I searched for the biaxial strain in the (0001) plane that gives Rb2PdC2 (P-3m1) a minimum direct gap of 1.599 eV, accepting a deviation of 0.005 eV. All runs used PBE with Quantum ESPRESSO. Runs are possible at -1.5, -0.75, 0, +0.75 and +1.5 % and at no other settings.

At +1.5 %, the calculation gives 1.497 eV. With the first run at the end of the available range giving a value that is too low, all remaining settings lie on one side of it. Of these, +0.75 % is tried next and gives 1.524 eV. Drawing a straight line through the two most recent points puts the target near −1.33 %, so the next run is at −1.5 %, the closest setting available, and it yields 1.601 eV. This lies within the tolerance, so the search ends here.